The target is a lattice thermal conductivity at 300 K of 10.2 W/(m K) for SrF2 (fluorite), with a tolerance of 0.2 W/(m K). The setting varied is the biaxial strain in the (001) plane. Each run uses PET-OMat-S in UPET 0.3.1. Calculations are available only at -3.6, -2.4, -1.2 and 0 %.

Run 1 is at 0 % and gives 6.1 W/(m K). A value that is too low came from the first run. That run used a setting at the end of the range. The remaining candidates all lie on one side. -2.4 % comes next. The result is 8.9 W/(m K). A linear estimate from the last two runs puts the target near -3.5 %. The closest setting that can be used is -3.6 %. The run there gives 10.2 W/(m K). This value is close enough to the target. The search is complete.